For K2Te (antifluorite), the biaxial strain in the (110) plane is sought at which the in-plane stress equals -0.266 GPa to within 0.030 GPa. The runs use MACE-MPA-0 in MACE. Calculations can be done at -1, -0.5, +0.5 and +1 % and at no other setting.

The first run, at +1 %, gives 0.266 GPa. It is known that more stretching needs more tensile stress. With the current value too high, the search continues at +0.5 %, which yields 0.135 GPa. The last two runs, joined by a straight line, point to about -1.03 %. At -1 %, the nearest setting available, the result is -0.275 GPa. The result lies close enough to -0.266 GPa, so the search stops after three runs.

The following table gives each of these runs in order of execution.

```
strain (%)	in-plane stress (GPa)
1	0.266
0.5	0.135
-1	-0.275
```